Runs with SevenNet-0 in SevenNet 0.13.0 are used to find a crystal with an elastic constant C13 of 47.3 GPa, within 3.0 GPa. There are 9 crystals that contain phosphorus to choose from, and they are calculated one at a time. Earlier calculations give the volume per atom for every candidate. They are listed below.

| candidate | structure | volume per atom (Å³) |
|---|---|---|
| TaWMoP3 | P3m1 | 15.01 |
| HfTiPC | P4/mmm | 14.63 |
| B2PN | I-42d | 8.41 |
| GaInP2 | P-4m2 | 23.49 |
| AlTlAsP | P3m1 | 26.24 |
| Al4SbAsP2 | P-42m | 23.28 |
| Al2Ga4As3P3 | P-4m2 | 22.15 |
| AlInAsP | P3m1 | 24.81 |
| In4As3P | P3m1 | 28.68 |

Within crystals that contain phosphorus, the elastic constant C13 is mostly lower where the volume per atom is larger. This rule from earlier results directs the search.

The first candidate is AlInAsP. Its elastic constant C13 comes out as 42.8 GPa. Too low a value calls for a smaller volume per atom. The next candidate is GaInP2, at 23.49 Å³. The result is 49.9 GPa. The target of 47.3 GPa is reached within the tolerance. This crystal is the answer, found after two runs.